Searching crystals that contain oxygen for a wanted minimum direct gap

Among 13 crystals that contain oxygen, I'm looking for one whose minimum direct gap comes to 1.699 eV, within 0.100 eV. Method: G0W0@r2SCAN in VASP, one candidate per run. The geometries used here were relaxed with HSE06 first. Here is the known mean atomic mass for every candidate:

| candidate | structure | mean atomic mass (u) |
|---|---|---|
| ScGaO3 | Pmn2_1 | 32.5 |
| Nb2MoO8 | Cmm2 | 37.3 |
| Cd2SnO4 | Pbam | 58.2 |
| ScTaO4 | P2/c | 48.3 |
| BaSrScNbO6 | R3 | 45.9 |
| Cd4SiSnO8 | P2/m | 51.7 |
| Ta3NbO10 | Cm | 56.8 |
| Ca2PbO4 | I4/mmm | 50.2 |
| BaCaTi2O6 | Pmm2 | 36.9 |
| YScO3 | Pmn2_1 | 36.4 |
| ZrTiO4 | I-4m2 | 33.8 |
| W3MoO12 | I4mm | 52.5 |
| LaAlAu2O4 | C2/m | 78.0 |

For crystals that contain oxygen, previous results show the minimum direct gap is mostly smaller where the mean atomic mass is higher. We use this to pick the next candidate. Candidate 1 is Ca2PbO4, with a minimum direct gap of 3.208 eV. That's too high, so next is a crystal with a higher mean atomic mass: Cd2SnO4, at 58.2 u. It gives 1.756 eV. That is the one. Finished after two runs.